**Looking among crystals of space group R-3m for a given shear modulus**

I look among 16 crystals of space group R-3m for one with a shear modulus of 39 GPa, to within 6 GPa. Each candidate is calculated in turn with PBEsol in GPAW. For each candidate the volume per atom is already known from earlier calculations, as follows.

\begin{tabular}{lr}
\hline
candidate & volume per atom (Å³) \\
\hline
SrCaO2 & 15.2 \\
BaTiF6 & 14.2 \\
ScAlN2 & 9.8 \\
NaInTe2 & 29.5 \\
CsScSe2 & 28.1 \\
CsRbH2 & 28.0 \\
K4ZnAs2 & 35.3 \\
KLaTe2 & 37.5 \\
ZrAlC2 & 11.3 \\
BaCdF4 & 16.1 \\
Ir3Sn2S2 & 17.7 \\
BaCaF4 & 16.4 \\
SiSn & 26.8 \\
BeAu & 13.4 \\
MgPd & 16.1 \\
ScTaC2 & 11.4 \\
\hline
\end{tabular}

For crystals of space group R-3m, earlier results suggest that the shear modulus is mostly lower where the volume per atom is larger. I pick candidates on that basis.

I begin with CsRbH2 and get 8 GPa. Since the value is too low, I pick SiSn, whose volume per atom is smaller at 26.8 Å³. Result: 38 GPa. This crystal meets the target of 39 GPa, and the search is over.